# A worked example: shear strain between [001] and [010] and the mean nearest-neighbour distance of Si3Ge4Pb (Amm2)

The task is to find the shear strain between [001] and [010] at which Si3Ge4Pb (Amm2) has a mean nearest-neighbour distance of 2.426 Å. A result within 0.001 Å counts. We use PET-OMat-S+D3(BJ) in UPET 0.3.1. The available settings are 0, +2.25, +4.5 and +6.75 %. No values in between can be computed here.

First try: 0 %. This gives 2.438 Å. We started at the extreme setting. The value was too high. So we can only move in one direction, and +2.25 % comes next. It gives 2.434 Å. Fit a straight line to the last two points. The target falls at roughly +6.8 %. So we run at +6.75 %, the nearest setting. We get 2.426 Å. That meets the tolerance. No further runs are needed.

For reference, the next table repeats each run from the text above, in the sequence in which the runs were carried out.

<table>
<tr><th>strain (%)</th><th>mean nearest-neighbour distance (Å)</th></tr>
<tr><td>0</td><td>2.438</td></tr>
<tr><td>2.25</td><td>2.434</td></tr>
<tr><td>6.75</td><td>2.426</td></tr>
</table>